To find the crystal among 10 films that contain zinc whose surface energy is 0.30 J/m², within 0.01 J/m², the candidates were calculated one by one with UPET 0.3.1 at the PET-MAD-S 1.6+D3(BJ) level.

From earlier calculations, the mean nearest-neighbour distance is available for every candidate, as shown in the following table.

<table>
<tr><th>candidate</th><th>crystal structure</th><th>film</th><th>mean nearest-neighbour distance (Å)</th></tr>
<tr><td>ZnTe(110)</td><td>zinc blende</td><td>19.7 Å</td><td>2.6094</td></tr>
<tr><td>Zn2TeSe(11-20)</td><td>R3m</td><td>6.3 Å</td><td>2.4478</td></tr>
<tr><td>Zn5Te3Se2(11-20)</td><td>R3m</td><td>8.4 Å</td><td>2.4957</td></tr>
<tr><td>MgZnO2(11-20)</td><td>P3m1</td><td>6.6 Å</td><td>1.9010</td></tr>
<tr><td>Zn2Cd3Te3S2(11-20)</td><td>R3m</td><td>8.5 Å</td><td>2.5241</td></tr>
<tr><td>Zn2TeS(11-20)</td><td>R3m</td><td>6.2 Å</td><td>2.3574</td></tr>
<tr><td>ZnCdTe2(100)</td><td>Pmn2_1</td><td>9.0 Å</td><td>2.6438</td></tr>
<tr><td>Zn4CdSe5(11-20)</td><td>R3m</td><td>4.0 Å</td><td>2.3900</td></tr>
<tr><td>Zn2BeHg2Te5(11-20)</td><td>R3m</td><td>4.4 Å</td><td>2.5726</td></tr>
<tr><td>Zn5TeSeS3(100)</td><td>Imm2</td><td>4.0 Å</td><td>2.2937</td></tr>
</table>

Previous results for films that contain zinc reveal a tendency for a larger mean nearest-neighbour distance to accompany a lower surface energy, and the candidates were chosen with this in mind.

The first calculation was done for Zn2Cd3Te3S2(11-20), and the result is 0.32 J/m².

The result is too high, which points to a larger mean nearest-neighbour distance. The next candidate is therefore Zn2BeHg2Te5(11-20), with a mean nearest-neighbour distance of 2.5726 Å, and it gives 0.31 J/m².

That is within the tolerance, which identifies this crystal as the one being searched for.